The question considered here is the pressure at which MgZn5Sb4 (P-42m) attains a volume per atom of 25.622 Å³, with a tolerance of 0.100 Å³. Calculations with PBE, carried out in VASP, are used to answer it. Calculations are available only at 0, 1.5, 3 and 4.5 GPa.

The search begins at 0 GPa, where the result is 26.460 Å³.

Pressure lowers the volume per atom, as is known. As the value so far is too high, the search continues with 3 GPa, which produces 24.902 Å³.

A straight line through the last two runs reaches the target at about 1.6 GPa. The nearest available setting lies at 1.5 GPa, where the result is 25.611 Å³.

This satisfies the tolerance. The search therefore ends, having required three runs in total.